Finding the share of Se replaced by S that gives CdSe (zinc blende) a chosen Poisson's ratio

For CdSe (zinc blende), we search for the share of Se replaced by S that brings the Poisson's ratio to 0.233, accepting any result within 0.002. All runs use Stillinger-Weber in LAMMPS 22 Jul 2025. Runs are available at 0, 25, 50, 75 and 100 % and at no other settings.

We begin at 0 % and obtain 0.256. With the first run at a limit of the range and its value too high, the remaining choices all lie on one side. The run at 25 % yields 0.248. At 75 %, the available setting closest to the linear estimate of 72 % from the last two runs, the result is 0.232. With this result inside the tolerance, we stop after three runs.